A search over biaxial strain in the (10-10) plane for a given volume per atom in MgZn5O6 (P31m)

The aim here is a volume per atom of 12.56 Å³ for MgZn5O6 (P31m), accurate to 0.02 Å³, and the setting to vary is the biaxial strain in the (10-10) plane. All runs use PBE in VASP. We should keep in mind that runs can only be made at the following settings: -1, 0, +1 and +2 %.

The first calculation is done at +2 %. It gives 12.61 Å³.

The value so far is too high. Since stretching a crystal usually gives it more volume, the next setting should lie on the side this indicates, and so we take 0 %, which gives 12.37 Å³.

Since the results at 0 % and +2 % bracket the target, the next run is at +1 %, in between. We obtain 12.49 Å³.

No setting delivers a result within the tolerance. The target of 12.56 Å³ is bracketed by the adjacent settings +1 % and +2 %, but neither one is close enough. We therefore report +2 %, with 12.61 Å³, as the nearest, and note that a linear estimate puts the target at about +1.6 %.

The following table gathers the runs from the preceding steps, kept in their original order.

```
strain (%)	volume per atom (Å³)
2	12.61
0	12.37
1	12.49
```